The search asks which of 11 films that contain indium has a work function of 3.9 eV, within 0.1 eV. The work function is calculated with PBEsol in Quantum ESPRESSO, one candidate at a time. Earlier calculations supply the mean nearest-neighbour distance of the candidates, and the table below gathers these values.

| candidate | crystal structure | film | mean nearest-neighbour distance (Å) |
|---|---|---|---|
| In3W(111) | – | 9 Å, W at the surface | 2.82 |
| In2NiCu2Au(11-20) | P3m1 | 8.8 Å | 2.58 |
| InP(110) | – | 8 Å, In at the surface | 2.61 |
| AlInP2(110) | – | 8 Å, Al at the surface | 2.48 |
| In2Cu(010) | C2/m | 3.5 Å | 2.57 |
| GaInN2(10-10) | R-3m | 3.6 Å | 2.03 |
| VInC2(10-10) | P6_3mc | 14.8 Å | 1.94 |
| AlIn2SbP2(010) | Imm2 | 6.3 Å | 2.53 |
| Sc2In(11-20) | P6_3/mmc | 7.5 Å | 2.96 |
| In2Ag(101) | I4/mcm | 6.5 Å | 2.82 |
| LiIn(110) | – | 10 Å, Li at the surface | 2.79 |

For films that contain indium, earlier results show that the mean nearest-neighbour distance and the work function mostly move in opposite directions, with a larger mean nearest-neighbour distance usually meaning a smaller work function. This pattern guided which candidates were tried. The first candidate is In2Ag(101), which gives 4.1 eV. That result is too high, so the next candidate is a crystal with a larger mean nearest-neighbour distance: Sc2In(11-20), whose mean nearest-neighbour distance is 2.96 Å. It gives 3.9 eV. That result matches the target of 3.9 eV, so this crystal is the one that was sought.